We want the biaxial strain in the (001) plane that brings the minimum direct gap of Pb2SeS (P4/nmm) to 0.85 eV, with a tolerance of 0.01 eV. To find it, we run calculations with GLLB-SC in GPAW at several settings. The atomic positions and cell shapes were taken from a relaxation with r2SCAN. The available settings are limited to -1.5, -0.75, 0 and +0.75 %.

Run one is at 0 % and yields 1.02 eV.

We are above the target and need a second point to find the direction. At -1.5 %, the result is 0.85 eV. This meets the target of 0.85 eV within the tolerance, which took two runs in all.